## Tuning the density of PtSb (NiAs type) by biaxial strain in the (0001) plane

The aim is to find the biaxial strain in the (0001) plane at which PtSb (NiAs type) has a density of 12.429 g/cm³, to within 0.030 g/cm³. Calculations were carried out with PBE in VASP. The available settings are limited to -2, -1, 0, +1 and +2 %.

At 0 %, the initial calculation yields 12.288 g/cm³.

So far the value is too low. It is known that stretching a crystal usually lowers its density. The search therefore continues with −2 %, and the result is 12.528 g/cm³.

From a linear estimate based on the last two runs, about −1.2 % is expected to give the target. The calculation is therefore run at −1 % and returns 12.417 g/cm³.

The result is within the tolerance, so no further runs are needed. The search required three runs in total.